I am looking for a crystal among 12 films with (110) faces whose surface energy is 0.639 J/m², give or take 0.050 J/m². Each candidate is calculated separately with r2SCAN in VASP. From earlier calculations I already have the mean nearest-neighbour distance of every candidate. They are listed here.

```
candidate,crystal structure,film,mean nearest-neighbour distance (Å)
HfSnS4(110),Imma,5.2 Å,2.3905
Al2AsP(110),Pmn2_1,3.4 Å,2.3100
MgTaN2(110),P4/mmm,4.4 Å,2.0977
CaHg(110),CsCl type,15.8 Å,3.2218
HfNbC2(110),P4/mmm,9.1 Å,2.1974
Ca2AuN(110),Cmcm,3.4 Å,2.3324
AuW(110),CsCl type,9.0 Å,2.7348
LiIn(110),CsCl type,18.9 Å,2.9620
InAgSe2(110),I-42d,8.6 Å,2.5650
MgSe(110),zinc blende,4.2 Å,2.4868
VCoSi(110),half-Heusler,11.4 Å,2.2769
MgTe(110),zinc blende,4.6 Å,2.7147
```

Earlier results for films with (110) faces show that those with a larger mean nearest-neighbour distance mostly have a lower surface energy. This relation guides the choice among the candidates.

1. For AuW(110), the first candidate, I get 0.579 J/m².
2. Since the result is below the target, I picked a crystal with a smaller mean nearest-neighbour distance: MgTe(110), at 2.7147 Å. It gives 0.331 J/m².
3. With MgTe(110) the result moved away from the target. So mean nearest-neighbour distance alone does not settle it, and I continue. Since the result is below the target, I picked a crystal with a smaller mean nearest-neighbour distance: InAgSe2(110), at 2.5650 Å. It gives 0.349 J/m².
4. The value lies below the target, which points to a smaller mean nearest-neighbour distance. The next candidate is HfSnS4(110), with 2.3905 Å, and it yields 0.433 J/m².
5. That is too low, so the next candidate should have a smaller mean nearest-neighbour distance. I chose Al2AsP(110), whose mean nearest-neighbour distance is 2.3100 Å. It gives 0.655 J/m².

This crystal meets the criterion, so I stopped after five runs.